I looked for the thickness of a film with (11-20) faces that brings the work function of Re (hcp) to 3.985 eV, within 0.010 eV, using PBEsol in SIESTA 5.4.2 and trying one setting after another. I should add that the structures used here had already been relaxed with PBE. The settings open to us are 5.5, 6.9, 8.3 and 9.7 Å, and no other values can be run.

To begin with I tried 6.9 Å, which gave 4.178 eV. Since the result was too high and one point alone gives no direction, I added a run at 5.5 Å, which came out at 4.217 eV. The change went the wrong way, so I turned around and ran 9.7 Å. That gave 3.988 eV. Since this lies within the tolerance, the search was complete after three runs.

Here are all the runs I just described, in the order I made them:

| thickness (Å) | work function (eV) |
|---|---|
| 6.9 | 4.178 |
| 5.5 | 4.217 |
| 9.7 | 3.988 |